# Which shear strain between [100] and [001] sets the onset of strong absorption of BaTiO3 (P4mm) to a given value

Calculations with AK13 in VASP 6.6.1 were used to find the shear strain between [100] and [001] at which the onset of strong absorption of BaTiO3 (P4mm) is 3.272 eV, within 0.007 eV. Structures were not relaxed at this level but taken from an r2SCAN relaxation. The setting can only take the values 0, +1.8, +3.6 and +5.4 %.

A first run at 0 % yields 3.131 eV. Result of the first run is too low, and it was taken at the outermost setting. The search therefore continues on the only side left, with +3.6 %, giving 3.232 eV. A straight-line estimate through the last two runs gives about +5.0 %. Running the nearest setting, +5.4 %, yields 3.272 eV. The target was 3.272 eV, and this result is within the tolerance, which ends the search.